Using CP2K and PBE+D3(BJ), we search for the biaxial strain in the (100) plane at which Al2GaInN4 (P-42m) reaches a minimum direct gap of 1.66 eV within 0.02 eV. Structural relaxation was not part of these runs: it had been done before with LDA. Calculations are available only at the following settings: 0, +1.5, +3 and +4.5 %.

At +3 %, the first result is 1.78 eV.

One run cannot show whether to increase or decrease the setting, and the value is too high. At +4.5 % we obtain 1.65 eV.

This is within the tolerance, so the search ends.